The question is which of 11 crystals that contain titanium comes within 0.10 g/cm³ of a density of 10.33 g/cm³. Calculations with PBE in VASP check one candidate at a time.

Already known for each candidate is the mean atomic mass, listed here:

<table>
<tr><th>candidate</th><th>structure</th><th>mean atomic mass (u)</th></tr>
<tr><td>TiTaCo6</td><td>P-6m2</td><td>72.8</td></tr>
<tr><td>Sr2TiSnO6</td><td>C2/m</td><td>43.8</td></tr>
<tr><td>Ti2V2CN3</td><td>Pmm2</td><td>31.5</td></tr>
<tr><td>TiMoN2</td><td>P-3m1</td><td>43.0</td></tr>
<tr><td>TiFe2BiO6</td><td>R3</td><td>46.5</td></tr>
<tr><td>SrCaZrTiO6</td><td>F-43m</td><td>36.3</td></tr>
<tr><td>TiNbAl2</td><td>P4/mmm</td><td>48.7</td></tr>
<tr><td>ZrTiGe2O6</td><td>Fm-3m</td><td>38.0</td></tr>
<tr><td>TiSnO3</td><td>R-3</td><td>42.9</td></tr>
<tr><td>Ti4H5</td><td>P-42m</td><td>21.8</td></tr>
<tr><td>ZrTiN2</td><td>R3m</td><td>41.8</td></tr>
</table>

The choice follows a trend seen in earlier results for crystals that contain titanium. Those with a higher mean atomic mass mostly have a higher density. For TiFe2BiO6, the first candidate, the calculation gives 6.54 g/cm³. Since the value is too low, we choose TiTaCo6, whose mean atomic mass is higher at 72.8 u. Its result is 10.29 g/cm³. That is within the tolerance, so this crystal is the one sought. The search stops here.